Problem: at which pressure does the volume per atom of Mg2Zn3O5 (R3m) reach 11.620 Å³, within 0.030 Å³? I answer this with PBE calculations in VASP 6.6.1. Only the following settings can be computed: 0, 2, 4, 6 and 8 GPa.

At 0 GPa I obtain 12.302 Å³. So far the value is too high. From physics, pressure lowers the volume per atom. I therefore continue with 4 GPa, and the result is 11.935 Å³.

A straight line through the last two runs reaches the target at about 7.4 GPa. The nearest available setting is 8 GPa, which gives 11.618 Å³. This satisfies the tolerance, so no further run is needed.

Here is the full list of runs, kept in the order I ran them.

```
pressure (GPa)  volume per atom (Å³)
0                             12.302
4                             11.935
8                             11.618
```